The target is a density of 5.975 g/cm³ for WMo3S8 (Imm2), with a tolerance of 0.007 g/cm³. The setting varied is the biaxial strain in the (010) plane. Each run uses PBE+D3(BJ) in GPAW. Only the settings -1.5, -1, -0.5 and 0 % were available for the runs.

The starting point is 0 %. It gives 5.826 g/cm³. The result so far is too low. It is known that stretching a crystal usually lowers its density. The next run therefore uses -1 %. It gives 5.924 g/cm³. By a linear estimate, the target lies at roughly -1.52 %. The run is made at -1.5 %, the nearest available setting. It returns 5.973 g/cm³. The result falls within the tolerance. In total, the search took three runs.